A target density of states near the Fermi level sought across crystals that contain copper

This entry documents a search among 9 crystals that contain copper for a density of states near the Fermi level of 0.38 states/eV per atom (tolerance 0.01 states/eV per atom), evaluating candidates individually with MVS in VASP 6.6.1. The geometries used here were obtained from an earlier relaxation with r2SCAN. Listed below is the mean atomic mass of each candidate, which is known beforehand.

```
candidate	mean atomic mass (u)
InCu4Sn (F-43m)	81.29
Cu4PdSn (F-43m)	79.89
Cu4Ag3 (I4/mmm)	82.54
Cu4AuSn (F-43m)	94.98
SrCu2O3 (Cmmm)	43.78
V7Cu (I4/mmm)	52.52
Cu4AgSn (F-43m)	80.13
Cu2AgAu (I4/mmm)	107.98
Cu2AgPt (I4/mmm)	107.51
```

Earlier results for crystals that contain copper show that those with a higher mean atomic mass mostly have a lower density of states near the Fermi level. This guides the choice of the next candidate.

The search starts with Cu2AgPt, which gives 0.24 states/eV per atom. Too low, so the search moves to a lower mean atomic mass. Cu4AuSn, with 94.98 u, gives 0.34 states/eV per atom. On a straight line through the last two points, the target corresponds to a mean atomic mass of approximately 89.97 u. The nearest remaining crystal, Cu4Ag3 (82.54 u), gives 0.29 states/eV per atom. The result for Cu4Ag3 moved away from the target, contrary to the rule of thumb. The mean atomic mass therefore does not determine the outcome alone. Since the result is below target, Cu4AgSn is chosen for its lower mean atomic mass of 80.13 u. It gives 0.38 states/eV per atom. The result is close enough to 0.38 states/eV per atom, so this is the crystal that was looked for. The search took four runs.